The aim was to find the pressure for which the density of WTeO6 (P4/mmm) equals 6.67 g/cm³ to within 0.02 g/cm³. To this end, LDA calculations were run with VASP. No runs can be carried out except at 0, 5, 10 and 15 GPa.

At 5 GPa, a value of 6.42 g/cm³ was obtained in the first run.

So far the result is too low. It is known that pressure raises the density. Accordingly, 10 GPa is chosen as the next setting, and 6.54 g/cm³ is obtained.

Drawing a straight line through the last two points yields about 15.4 GPa for the target. The next run was therefore performed at 15 GPa, giving 6.66 g/cm³.

This lies within the tolerance, and the search is ended.